This report covers a search for the pressure that gives NaF (rock salt) a mean nearest-neighbour distance of 2.2408 Å within 0.0030 Å, based on r2SCAN+rVV10 calculations in VASP 6.6.1. Calculations are restricted to the settings 0, 1.5, 3, 4.5 and 6 GPa.

The first run, at 0 GPa, gives 2.2755 Å. Status: the value is too high. It is known that pressure usually brings the atoms closer together. Setting 1.5 GPa lies on the side this indicates, and its result is 2.2582 Å.

A straight line through the two latest points meets the target near 3.0 GPa, so 3 GPa is chosen. Result: 2.2425 Å. That meets the target of 2.2408 Å within the set tolerance, so no further runs are needed.